I searched 8 films that contain oxygen for one with an ionisation energy of 5.77 eV, allowing 0.07 eV either way. The ionisation energy of each candidate came from a separate PBEsol calculation in GPAW. From earlier calculations, the mean nearest-neighbour distance of each candidate is already known:

| candidate | crystal structure | film | mean nearest-neighbour distance (Å) |
|---|---|---|---|
| TiO2(100) | P4_2/mnm | 11.5 Å | 1.88 |
| SiO2(101) | rutile | 6.8 Å | 1.67 |
| Sr2TiO4(001) | I4/mmm | 18.8 Å | 2.12 |
| La2MgTiO6(010) | P2_1/c | 11.1 Å | 2.03 |
| Nb2SeCO2(100) | P2_1 | 10.9 Å | 2.02 |
| TiZnO3(0001) | R-3 | 13.8 Å | 1.90 |
| GeO2(100) | rutile | 11.1 Å | 1.87 |
| MgSn2O5(001) | Cmcm | 10.2 Å | 1.99 |

Among films that contain oxygen, a larger mean nearest-neighbour distance has mostly gone with a lower ionisation energy in earlier results. I used that to guide the choice. Starting with TiO2(100), the calculated ionisation energy is 7.64 eV. This is more than the target, which points toward a larger mean nearest-neighbour distance. Sr2TiO4(001), with 2.12 Å, gives 4.10 eV. From a linear estimate based on the last two results, a mean nearest-neighbour distance of about 2.01 Å is needed. Among the remaining crystals Nb2SeCO2(100), at 2.02 Å, is nearest to that. It gives 6.45 eV. A linear estimate from the last two runs gives a mean nearest-neighbour distance of roughly 2.05 Å. The nearest crystal still available is La2MgTiO6(010) (2.03 Å), with a result of 5.80 eV. That is close enough to 5.77 eV, so the search stops with this crystal.